Using PBE in the unnamed plane-wave code, I looked for the share of P replaced by As at which the lattice parameter c of NbP (I4_1md) equals 11.667 Å to within 0.020 Å. The settings available to me were limited to 0, 25, 50, 75 and 100 %.

I started at 100 % and got 11.751 Å. At the edge of the available range, the first setting gives a value above the target. The search is thus restricted to one side. Setting 75 % is tried next and yields 11.669 Å. This falls within the tolerance, and I stopped there.